One candidate at a time, PBEsol calculations in VASP 6.6.1 give the shear modulus of 10 crystals that contain silver, until one reaches 44 GPa within 1 GPa. Earlier calculations give the volume per atom of each candidate, listed below.

| candidate | structure | volume per atom (Å³) |
|---|---|---|
| NbAg3S4 | P-43m | 26.07 |
| Li2AgCl3 | Immm | 17.93 |
| HfInAg2 | Heusler | 18.50 |
| BaAgTeF | P4/nmm | 23.81 |
| Na3AgO | Pm-3m | 19.44 |
| Cu2AgPt | Pmm2 | 13.86 |
| NaAg3Cl4 | Pm-3m | 20.43 |
| AlCd2AgSe4 | I-42m | 26.13 |
| Y2AgAu | Heusler | 22.57 |
| Li2AgI3 | Cmc2_1 | 32.30 |

Among crystals that contain silver, a larger volume per atom mostly goes with a lower shear modulus, according to earlier results. This guides the choice of candidates.

1. The search starts with AlCd2AgSe4, which gives 17 GPa.
2. The result is too low, so the next candidate has a smaller volume per atom: Cu2AgPt, with 13.86 Å³. It gives 44 GPa.

The result is close enough to the target, and the search stops at this crystal.